We looked for the biaxial strain in the (001) plane at which LaTaO4 (Cmc2_1) has a volume per atom of 13.47 Å³, to within 0.03 Å³, using PBEsol in Quantum ESPRESSO. The possible settings were 0, +1.2, +2.4 and +3.6 %, and runs were restricted to these.

The first run, at +2.4 %, gave 13.86 Å³.

Because stretching a crystal usually gives it more volume and the last result was too high, the next setting followed directly: +1.2 %. Its run gave 13.67 Å³.

The last two runs, joined by a straight line, pointed to about -0.1 %. The next run was at 0 %, the nearest available setting, and gave 13.49 Å³.

This was close enough to 13.47 Å³, which ended the search after three runs.